It is to be found which of 11 crystals that contain nitrogen reaches a minimum direct gap of 4.34 eV to within 0.20 eV. For this, PBE0@PBE calculations in GPAW 26.7.0 are run on one candidate at a time. Prior to these calculations, all structures were relaxed with r2SCAN. The table below lists the known mean atomic mass of each candidate.

| candidate | mean atomic mass (u) |
|---|---|
| AlGa4InN6 (Cm) | 42.1 |
| As3N5 (Imm2) | 36.9 |
| NaNO3 (R-3c) | 17.0 |
| CaGeN2 (R-3m) | 35.2 |
| NaNbN2 (R-3m) | 36.0 |
| AlN (zinc blende) | 20.5 |
| AlIn3B2N6 (Cm) | 39.8 |
| Si2SnN4 (Imma) | 33.0 |
| ZrSi3Ge2N8 (C2) | 30.9 |
| TaN (I4_1md) | 97.5 |
| Ga3In2B3N8 (Pm) | 36.5 |

Among crystals that contain nitrogen, a higher mean atomic mass has mostly been found together with a smaller minimum direct gap in earlier results. The choice of the next candidate is guided by this.

A first calculation was made for TaN, giving 1.97 eV.

Since the result was too low, AlGa4InN6 was chosen next for its lower mean atomic mass of 42.1 u. A value of 3.56 eV was obtained.

To bring the result up, a candidate with a lower mean atomic mass is needed. The next calculation is for Si2SnN4, with a mean atomic mass of 33.0 u, and gives 3.72 eV.

The value is too low. The search moves to a lower mean atomic mass. For AlN, with 20.5 u, the result is 6.22 eV.

The linear estimate based on the last two results is a mean atomic mass of about 29.9 u. Since ZrSi3Ge2N8, with 30.9 u, comes nearest among the remaining candidates, it was chosen, and 4.05 eV was found.

At this stage the search is considered complete, with no crystal found. The results so far, read together with the search rule, point to a mean atomic mass between 20.5 u and 30.9 u. No untried candidate is located in that range. Of all the results, the one for ZrSi3Ge2N8 came closest, at 4.05 eV. The total effort amounted to five runs.